## Which of the films with (110) faces that contain platinum has the maximum atomic spin moment we want

Finding which of the 17 films with (110) faces that contain platinum has a maximum atomic spin moment of 0.94 μB, within 0.10 μB, meant calculating the candidates one after the other, which I did with PBE in Quantum ESPRESSO.

For each candidate, the density of states near the Fermi level is known from earlier calculations. Here they are:

| candidate | crystal structure | film | DOS within 0.2 eV of the Fermi level (states/eV per atom) |
|---|---|---|---|
| MnFeCoPt(110) | P4mm | 6.1 Å | 0.64 |
| Ni5Pt2(110) | – | 9 Å, Pt at the surface | 1.72 |
| CoNiPt2(110) | Pmmm | 4.4 Å | 1.55 |
| Ni2CuPt(110) | – | 8 Å, Cu at the surface | 1.51 |
| VPtSi(110) | half-Heusler | 8.2 Å | 0.74 |
| Al3Co5Pt2(110) | – | 10 Å, Pt at the surface | 1.02 |
| Ni2AuPt(110) | – | 8 Å, Au at the surface | 1.43 |
| Ni3CuPt2(110) | – | 12 Å, Cu at the surface | 1.47 |
| Fe2Co2NiPt(110) | P4/mmm | 4.1 Å | 0.75 |
| Fe3Co2Pt(110) | P4/mmm | 5.9 Å | 0.87 |
| MnPtSb(110) | half-Heusler | 11.0 Å | 0.42 |
| Ni3Pt2Si(110) | – | 12 Å, Si at the surface | 1.14 |
| NiPdPt2(110) | Pmmm | 6.7 Å | 1.79 |
| Fe2NiPt(110) | Pmmm | 6.4 Å | 0.89 |
| FeNi3Pt2(110) | – | 12 Å, Fe at the surface | 1.27 |
| FeNiPt2(110) | P4/mmm | 5.8 Å | 1.35 |
| NiPt(110) | – | 8 Å, Pt at the surface | 1.64 |

Earlier results for films with (110) faces that contain platinum show that those with a higher density of states near the Fermi level mostly have a smaller maximum atomic spin moment, and I used this to guide the choice. My first choice was CoNiPt2(110), and its maximum atomic spin moment turned out to be 2.16 μB. That is too high, so next I took a crystal with a higher density of states near the Fermi level: Ni5Pt2(110), whose density of states near the Fermi level is 1.72 states/eV per atom. It gave 0.79 μB. From a straight line through the last two results I estimated a density of states near the Fermi level of about 1.70 states/eV per atom, and NiPt(110), at 1.64 states/eV per atom, was the closest one still untried. Its result was 0.86 μB. That makes this crystal the one being looked for, and the search stops here.